The aim is to find the pressure at which YTaO4 (P2/c) has a lattice parameter c of 5.299 Å, to within 0.003 Å. The runs use PBE in VASP. Keep in mind that runs are restricted to 0, 2.5, 5 and 7.5 GPa.

The first run, at 0 GPa, gives 5.335 Å. The value so far is too high. Since pressure usually shortens the lattice parameters, the next setting to try is 5 GPa. It gives 5.298 Å. Good enough. The search is finished. If exactly 5.299 Å is wanted, interpolation between runs points to about 4.86 GPa.